Searching among films with (010) faces that contain arsenic for a given minimum direct gap

Which of 15 films with (010) faces that contain arsenic reaches a minimum direct gap of 1.073 eV, within 0.060 eV, is settled by calculation. With PBEsol in GPAW, the candidates are treated one at a time. The table below lists the mean nearest-neighbour distance of each candidate, as known from earlier calculations.

```
candidate         crystal structure    film  mean nearest-neighbour distance (Å)
Ga2In2SbAs3(010)                 Cm   4.2 Å                                2.494
In3As2P(010)                   Imm2   6.4 Å                                2.581
In6SbAs5(010)                    Cm  13.1 Å                                2.636
GaIn3Sb2As2(010)                 Cm   6.6 Å                                2.598
GaInAs2(010)                     Cm  10.4 Å                                2.500
Al2In3As2P3(010)                 Cm   4.1 Å                                2.393
CuAsS(010)                     Pnma   5.6 Å                                2.198
Ga3SbAs2(010)                  Imm2  18.5 Å                                2.492
Al2Ga3Sb4As(010)                 Cm   4.3 Å                                2.539
AlGa4As5(010)                    Cm   6.0 Å                                2.455
Ga3In2SbAs4(010)                 Cm   4.2 Å                                2.476
AlB3As2P2(010)                   Cm   3.4 Å                                1.957
GaAgAsBr(010)                    Cc   4.2 Å                                2.440
Ga4As3P(010)                     Cm   4.0 Å                                2.371
GaAlAs2(010)                     Cm  10.1 Å                                2.447
```

For films with (010) faces that contain arsenic, previous results indicate that the mean nearest-neighbour distance and the minimum direct gap tend to move in opposite directions, those with a larger mean nearest-neighbour distance mostly having a smaller minimum direct gap. We use this to pick candidates. The first candidate is Ga4As3P(010), whose minimum direct gap comes out as 1.780 eV. This is too high, so the next candidate should have a larger mean nearest-neighbour distance: GaIn3Sb2As2(010), with a mean nearest-neighbour distance of 2.598 Å. It gives 0.497 eV. A straight line through the last two results puts the target at a mean nearest-neighbour distance of about 2.496 Å. Of the remaining candidates, Ga2In2SbAs3(010) comes nearest, at 2.494 Å, and it gives 1.602 eV. Joining the last two results by a straight line, we expect the target at a mean nearest-neighbour distance of about 2.544 Å. Among those left, Al2Ga3Sb4As(010) (2.539 Å) is nearest and gives 1.390 eV. The two latest results, taken on a straight line, point to a mean nearest-neighbour distance of roughly 2.606 Å. We choose In3As2P(010), whose mean nearest-neighbour distance of 2.581 Å is the nearest remaining, and obtain 1.010 eV. The search therefore finishes without finding the crystal it was meant to find. From the values obtained and the rule behind the choice of candidates, one expects that crystal to have a mean nearest-neighbour distance in the range from 2.539 Å to 2.581 Å. The candidates still untried all lie outside this range. The closest value seen so far is 1.010 eV, obtained for In3As2P(010).